Here the task is to find which biaxial strain in the (11-20) plane gives TiVO3 (R3c) a net spin moment per atom of 0.295 μB, within 0.010 μB, and PBE calculations in GPAW do the work. What we have to work with is a fixed set of settings, namely -2.4, -1.6, -0.8 and 0 %.

First we try -1.6 %. That gives 0.322 μB.

Too high, but one run alone doesn't show the direction, so we try 0 % next and get 0.595 μB.

Wrong direction, so we turn around and try -2.4 %, which gives 0.298 μB.

That result is within the tolerance, and the search ends.